### Screening films with (11-20) faces that contain phosphorus for a chosen ionisation energy

Among 11 films with (11-20) faces that contain phosphorus, we look for one whose ionisation energy equals 5.7 eV to within 0.1 eV. The ionisation energy is calculated with r2SCAN in the unnamed plane-wave code, one candidate after another. The starting point for these calculations was a set of structures already relaxed with PBEsol.

Before starting, we list the band gap of each candidate, which is known from earlier calculations.

| candidate | crystal structure | film | band gap (eV) |
|---|---|---|---|
| Ga5AsP4(11-20) | R3m | 5.8 Å | 0.555 |
| In5As3P2(11-20) | R3m | 8.5 Å | 1.374 |
| Al2GaInP4(11-20) | R3m | 3.9 Å | 2.337 |
| AlInSbP(11-20) | R3m | 6.3 Å | 0.286 |
| Al2InAsP2(11-20) | P3m1 | 8.0 Å | 1.635 |
| CaCdGeP2(11-20) | P6_3mc | 4.0 Å | 0.668 |
| Ga3SbAsP(11-20) | P3m1 | 8.1 Å | 1.096 |
| In2TlP3(11-20) | P3m1 | 6.3 Å | 0.869 |
| AlIn4Sb2P3(11-20) | R3m | 6.4 Å | 0.625 |
| Ga4SbAsP2(11-20) | R3m | 8.0 Å | 1.165 |
| AlB2AsP2(11-20) | P3m1 | 8.3 Å | 0.203 |

Among films with (11-20) faces that contain phosphorus, a larger band gap has mostly gone together with a higher ionisation energy in earlier results. We use this trend to decide which candidate to try next.

Our first choice is Ga5AsP4(11-20), for which we obtain 5.5 eV. To raise the result, a candidate with a larger band gap is selected: CaCdGeP2(11-20) (0.668 eV), giving 4.5 eV. Against the rule of thumb, the result for CaCdGeP2(11-20) moved away from the target, so the band gap alone does not settle the matter. We proceed with the next step. As the last result is too low, we pick Al2GaInP4(11-20), whose band gap of 2.337 eV is larger, and find 6.0 eV. This is too high, so a crystal with a smaller band gap is chosen next: Al2InAsP2(11-20), with a band gap of 1.635 eV. It gives 5.7 eV. The result lies close enough to the target of 5.7 eV, and this crystal is therefore the one sought.